Runs with LDA in SIESTA were made to find the pressure at which Si (Pm-3m) had a lattice parameter a of 2.486 Å, within 0.003 Å. Runs were possible only at the following settings: 0, 2.5, 5 and 10 GPa.

The search began at 5 GPa, which gave 2.472 Å.
The run left the value too low. As pressure usually shortens the lattice parameters, the setting was moved to 2.5 GPa, and the result was 2.488 Å.
The tolerance was met at this point, and the search ended.